**Which of the crystals of space group P2/m has the wanted volume per atom**

Question: which of 10 crystals of space group P2/m has a volume per atom of 21.488 Å³, within 0.300 Å³? The volume per atom is calculated with r2SCAN+D3(BJ) in VASP 6.6.1, one candidate at a time.

Already known for every candidate is its mean atomic mass:

| candidate | mean atomic mass (u) |
|---|---|
| ZrSi3S8 | 36.0 |
| TaReW2S8 | 82.6 |
| TaPtSe4 | 115.3 |
| TaPtS4 | 84.0 |
| VSnSe4 | 80.9 |
| TaReSn2S8 | 71.8 |
| PtSnS4 | 73.7 |
| TaPtTe4 | 147.7 |
| ZrPtAs2Cl2 | 84.5 |
| NbAlAs2I2 | 87.3 |

Since earlier results for crystals of space group P2/m mostly pair a higher mean atomic mass with a larger volume per atom, the search is guided by the mean atomic mass.

Starting with TaPtTe4, the calculation gives 27.482 Å³. Too high, so next a crystal with a lower mean atomic mass: NbAlAs2I2, at 87.3 u. It gives 26.449 Å³. The result is above the target. A lower mean atomic mass is needed, so ZrSi3S8 (36.0 u) comes next and gives 19.223 Å³. The value falls short of the target, so the choice moves to a higher mean atomic mass. TaReSn2S8 (71.8 u) gives 21.595 Å³. That is the crystal we were looking for, found after four runs.